Problem: which of 10 crystals that contain selenium has a Fermi velocity of 4.1 ×10⁵ m/s within 0.3 ×10⁵ m/s? The Fermi velocity is calculated one candidate at a time with LDA in Quantum ESPRESSO. The atomic positions and cell shapes come from an earlier relaxation with r2SCAN. For every candidate the mean atomic mass is available in advance:

| candidate | structure | mean atomic mass (u) |
|---|---|---|
| Pt2SeS | P4/mmm | 125 |
| Cd2TeSe | P4/mmm | 108 |
| ZnSe | NiAs type | 72 |
| CdCuSe2 | R3m | 83 |
| CuSe | zinc blende | 71 |
| TiSe | NiAs type | 63 |
| LiMoSe2 | R-3m | 65 |
| Pt2SeO | P4/mmm | 121 |
| PtGeTeSe | P4/mmm | 119 |
| GaAuSe2 | P-3m1 | 106 |

For crystals that contain selenium, earlier results indicate that the Fermi velocity is mostly higher where the mean atomic mass is higher. The search uses this as a guide.

The first run, on PtGeTeSe, yields 9.5 ×10⁵ m/s.

Since the value lies above the target, ZnSe is chosen for its lower mean atomic mass of 72 u. It yields 3.6 ×10⁵ m/s.

The result falls short of the target. The next candidate has a higher mean atomic mass: CdCuSe2 (83 u), giving 4.1 ×10⁵ m/s.

This crystal is the one sought, and the search ends after three runs.